This study searches for the biaxial strain in the (0001) plane that brings the minimum direct gap of GaAlN2 (P3m1) to 2.493 eV, to within 0.009 eV, using PBE calculations in Quantum ESPRESSO. Only the settings -3, -1.5, 0, +1.5 and +3 % were available for the runs.

Starting from 0 %, the first result is 2.464 eV. This is too low, and a single run does not show which direction to go, so a second run is made at +3 %. It gives 2.219 eV.

The last step went the wrong way, so the next run is at -3 %, on the other side. It gives 2.514 eV. Since the results at -3 % and 0 % bracket the target, -1.5 % is tried next and yields 2.509 eV. Both neighbouring settings, -1.5 % and 0 %, miss the tolerance, although the target of 2.493 eV lies between their results. The search therefore reports -1.5 % as the closest, with 2.509 eV. Interpolating linearly between the two results gives an estimate of about -1.0 %.